We wish to determine the strain along [0001] under uniaxial stress for which SnC (P6_3mc) has a band gap of 0.91 eV, allowing a tolerance of 0.01 eV. Each trial is a calculation with LDA, carried out in GPAW. Before these calculations, the structures were relaxed with a different method, PBEsol. The search is restricted to the settings at which runs can be performed, namely -1.2, 0, +1.2 and +2.4 %.

At +1.2 %, the initial run gives 0.81 eV. This value is too low. One run alone cannot show which way to go, so we next calculate at 0 %, with the result 0.91 eV. This value is close enough to 0.91 eV, and the search is complete after two runs.